### A numerical search through crystals of four elements for a wanted formation energy

Which of 15 crystals of four elements has a formation energy of −0.56 eV/atom, within 0.10 eV/atom? I calculate the formation energy candidate by candidate with PBE in Quantum ESPRESSO.

Known values of the volume per atom, from earlier calculations, for each candidate:

| candidate | structure | volume per atom (Å³) |
|---|---|---|
| Al2InSbAs2 | Cm | 27.455 |
| Sr2ZrHfO6 | P4/mbm | 14.077 |
| Mn2Hg2Te3Se | P3m1 | 29.042 |
| TiTaNb4N6 | P3m1 | 10.763 |
| BaIn2SbP | P6_3mc | 32.864 |
| LiFePd2O4 | C2/m | 10.685 |
| ZrPtSiGe | Pmn2_1 | 17.395 |
| RbLaRu2O6 | P4/mmm | 12.601 |
| GaInTeSe | Fmmm | 29.258 |
| Zr2Co2SbP | R3m | 17.178 |
| BaLiGaF6 | P312 | 15.243 |
| BeHg2Te2Se | I-4m2 | 29.754 |
| NaBiP2Se6 | P2_1 | 26.822 |
| Al3InSb2As2 | Amm2 | 28.136 |
| TiNbVN3 | Imm2 | 9.765 |

For crystals of four elements, earlier results show the volume per atom and the formation energy mostly rising together: a larger volume per atom, a higher formation energy. I choose the candidates with this in mind.

Run 1: RbLaRu2O6, with a formation energy of −1.66 eV/atom. Too low. The next candidate has a larger volume per atom: ZrPtSiGe (17.395 Å³). The result is −0.62 eV/atom. This crystal is the one I was looking for, so the search ends here.